The question is at which biaxial strain in the (001) plane the volume per atom of HfCoNiSi2 (Cccm) reaches 13.79 Å³, within 0.03 Å³. We answer it with MACE-MPA-0 calculations in MACE 0.3.16. For this question, the choice is limited to -1.2, 0, +1.2 and +2.4 %, since those are the only settings at which runs are possible.

A first calculation at 0 % returns 13.58 Å³. At this point the result is too low. It is known that stretching a crystal usually gives it more volume. Following that, the next run uses +1.2 %, and the value there is 13.78 Å³. That meets the target within the tolerance, which ends the search after two runs.